### Matching a target substitution energy within chlorine-doped crystals that contain sulfur

Question: which of the 12 chlorine-doped crystals that contain sulfur reaches a substitution energy of 0.391 eV, within 0.040 eV? It is answered by calculating one candidate at a time with PBEsol in Quantum ESPRESSO. For each candidate, earlier calculations provide the distance to the site's neighbours:

```json
[
  {"candidate": "Pb3SeS2", "crystal structure": "I4/mmm", "defect": "Cl-doped, cell of 30 atoms", "mean distance to neighbours (Å)": 3.13},
  {"candidate": "ZrSO", "crystal structure": "P2_13", "defect": "Cl-doped, cell of 24 atoms", "mean distance to neighbours (Å)": 2.91},
  {"candidate": "Pb2TeS", "crystal structure": "R-3m", "defect": "Cl-doped, cell of 28 atoms", "mean distance to neighbours (Å)": 3.15},
  {"candidate": "NaCrS2", "crystal structure": "R-3m", "defect": "Cl-doped, −3% biaxial strain in the (0001) plane, cell of 28 atoms", "mean distance to neighbours (Å)": 2.51},
  {"candidate": "CdHgS2", "crystal structure": "P3m1", "defect": "Cl-doped, cell of 36 atoms", "mean distance to neighbours (Å)": 2.85},
  {"candidate": "MnS", "crystal structure": "R-3m", "defect": "Cl-doped, cell of 28 atoms", "mean distance to neighbours (Å)": 2.74},
  {"candidate": "CdS", "crystal structure": "zinc blende", "defect": "Cl-doped, cell of 32 atoms", "mean distance to neighbours (Å)": 2.76},
  {"candidate": "Ti5S8", "crystal structure": "C2/m", "defect": "Cl-doped, cell of 26 atoms", "mean distance to neighbours (Å)": 2.56},
  {"candidate": "Zr3HfSi4S4", "crystal structure": "I4mm", "defect": "Cl-doped, cell of 24 atoms", "mean distance to neighbours (Å)": 2.72},
  {"candidate": "Zn3Hg3Se2S4", "crystal structure": "P3m1", "defect": "Cl-doped, cell of 36 atoms", "mean distance to neighbours (Å)": 2.86},
  {"candidate": "Pb2SeS", "crystal structure": "P4/mmm", "defect": "Cl-doped, +0.75% biaxial strain in the (001) plane, cell of 32 atoms", "mean distance to neighbours (Å)": 3.08},
  {"candidate": "Zr2SN2", "crystal structure": "P6_3/mmc", "defect": "Cl-doped, cell of 30 atoms", "mean distance to neighbours (Å)": 2.99}
]
```

Guide for the choice: in earlier results for chlorine-doped crystals that contain sulfur, the substitution energy is mostly lower where the distance to the site's neighbours is larger. The search begins with Cl-doped Pb2TeS, which gives −0.627 eV. Since the value is too low, the search moves to a smaller distance to the site's neighbours. The choice is Cl-doped Zr3HfSi4S4 (2.72 Å), which gives 0.885 eV. Drawing a straight line through the last two results gives a distance to the site's neighbours of about 2.86 Å for the target. Next, then, is Cl-doped Zn3Hg3Se2S4 (2.86 Å), with −0.149 eV. The straight line through the last two points meets the target at a distance to the site's neighbours near 2.79 Å. The candidate closest to this is Cl-doped CdS (2.76 Å): 0.404 eV. Here the crystal meets the target of 0.391 eV, and no further candidates need checking.